### Volume per atom of TiW (CsCl type) as a function of strain along [111] under uniaxial stress

At what strain along [111] under uniaxial stress does the volume per atom of TiW (CsCl type) reach 15.96 Å³, within 0.01 Å³? Calculations with PBE in VASP are used to answer this. Calculations are available only at -2.4, -1.2, 0, +1.2 and +2.4 %.

At 0 %, the first run yields 16.05 Å³. It is known that stretching a crystal usually gives it more volume. With the value so far too high, the search moves to −1.2 %, which yields 16.00 Å³. The last two runs, joined by a straight line, point to about −2.2 %. At −2.4 %, the nearest available setting, the result is 15.96 Å³. This meets the target of 15.96 Å³ within the tolerance, and no further runs are needed.